We want the volume per atom of Li4Nb4SO7 (Cm) to be 10.623 Å³, within 0.020 Å³, and vary the biaxial strain in the (001) plane to get there. The calculations use r2SCAN in VASP. The available settings are 0, +0.75, +1.5 and +2.25 %. Runs at other values are not possible.

At 0 % the result is 10.381 Å³. So far the result is too low. From physics we know that stretching a crystal usually gives it more volume. Following that, the next run is at +1.5 %, which gives 10.635 Å³. With this, the target 10.623 Å³ is met within the tolerance. The search is complete. For exactly 10.623 Å³, interpolation between the runs suggests a setting of about +1.429 %.